Our question concerns WMoN2 (P-3m1): what biaxial strain in the (0001) plane brings its in-plane stress to 3.10 GPa, give or take 0.70 GPa? To find out, we run PBE calculations in Quantum ESPRESSO 7.5. Only -1, -0.5, +0.5 and +1 % are available as settings for the runs, and any answer must be chosen from among them.

The first calculation, at +1 %, yields 6.27 GPa. Since the value is too high and more stretching needs more tensile stress, there is no need to test settings on the other side. The next run, at +0.5 %, produces 3.19 GPa. Since the value now falls within the tolerance, no further runs are needed, and the search finishes after two runs.